**Pressure needed for the target band gap of Ca2ZnN2 (I4/mmm)**

The task is to find the pressure giving Ca2ZnN2 (I4/mmm) a band gap of 1.461 eV, to within 0.020 eV. Runs are done with HSEsol in VASP. The crystal structures were relaxed beforehand with PBEsol. Only the settings 0, 4, 8 and 16 GPa are available for runs.

We start at 0 GPa and obtain 1.557 eV. Since the first run, at an extreme setting, came out too high, settings on only one side are left. Next: 8 GPa, giving 1.370 eV. A linear estimate from the last two runs puts the target near 4.1 GPa. We run at 4 GPa, the closest available setting, and get 1.458 eV. This is within tolerance of the target, so the search ends.

The runs described above are collected below in the order they were carried out.

```
pressure (GPa)  band gap (eV)
0                       1.557
8                       1.370
4                       1.458
```